**Search among films that contain lead for a given work function**

Which of 11 films that contain lead has a work function of 4.420 eV, within 0.020 eV? The work function is calculated with PBEsol in the unnamed plane-wave code, one candidate at a time.

The table lists the mean nearest-neighbour distance of every candidate, taken from earlier calculations.

```
candidate         crystal structure                     film  mean nearest-neighbour distance (Å)
MoPb2(0001)                  P6_222                   12.6 Å                               2.8507
PbTe(11-20)                       –  11 Å, Pb at the surface                               3.1368
FeRu2Pb(110)                Heusler                    4.4 Å                               2.5130
HgSnPb2(010)                     Cm                    5.1 Å                               3.0620
Rh7Si2Pb5(10-10)                  –  11 Å, Si at the surface                               2.5373
Si7Pb(11-20)                    R3m                    3.9 Å                               2.3815
Th2Pb3Bi3(111)                    –  11 Å, Bi at the surface                               3.3006
Ge3Sn2Pb3(0001)                   –  11 Å, Ge at the surface                               2.9592
NaPb3(111)               Cu3Au type                    8.4 Å                               3.3681
SnPb3(0001)                P6_3/mmc                   11.3 Å                               3.2801
Ti4Si2GePb(010)                   –   7 Å, Pb at the surface                               2.6188
```

Guide for films that contain lead, from earlier results: a larger mean nearest-neighbour distance mostly comes with a smaller work function.

Th2Pb3Bi3(111) is run first and yields 3.981 eV. Below the target. A smaller mean nearest-neighbour distance is tried with Rh7Si2Pb5(10-10) (2.5373 Å), which gives 4.273 eV. That is too low, so a crystal with a smaller mean nearest-neighbour distance is next: Si7Pb(11-20), at 2.3815 Å. It gives 4.431 eV. Si7Pb(11-20) hits the target of 4.420 eV with 4.431 eV, after three runs.